The question was which of 12 nitrogen vacancies would reach a defect formation energy of 2.81 eV, to within 0.09 eV. To answer it, the defect formation energy was calculated for one candidate after another with PET-MAD-S 1.6, using UPET. The table below lists the outward shift of the neighbours of each candidate, taken from earlier calculations.

```
candidate	crystal structure	defect	mean outward shift of neighbours (Å)
Sc4InN5	R-3m	N vacancy (site 2 of 3), cell of 29 atoms	0.016
GaInN2	P3m1	N vacancy (next to 3 Ga and 1 In), cell of 35 atoms	-0.001
Nb5C2N3	P-6m2	N vacancy (site 2 of 2), cell of 39 atoms	0.014
ZrTiN2	R-3m	N vacancy, cell of 27 atoms	0.046
GaInAsN	R3m	N vacancy, cell of 27 atoms	-0.442
RuMoN2	P6_3/mmc	N vacancy, cell of 31 atoms	-0.052
ZrHf2NbN4	Cmmm	N vacancy (next to 4 Hf, 1 Nb and 1 Zr), cell of 31 atoms	-0.018
Zr2Hf3N5	C2/m	N vacancy (next to 2 Hf and 4 Zr), cell of 29 atoms	0.019
Hf3NbN4	Pm-3m	N vacancy (next to 6 Hf), cell of 31 atoms	-0.025
Ta5NbN6	P-6	N vacancy, cell of 35 atoms	-0.007
Zr3HfTiN5	R3m	N vacancy (site 2 of 5), cell of 39 atoms	0.037
ScAlN2	R-3m	N vacancy (next to 6 Sc), cell of 31 atoms	0.036
```

Earlier results showed a trend for nitrogen vacancies: those with a larger outward shift of the neighbours mostly had a higher defect formation energy. This guided which candidate was tried. The first calculation was for the N vacancy in Sc4InN5, and the result was 2.48 eV. To bring the value up, a candidate with a larger outward shift of the neighbours was needed. The choice was the N vacancy in ZrTiN2, at 0.046 Å, and its result was 2.76 eV. This crystal was therefore the one sought, found after two runs.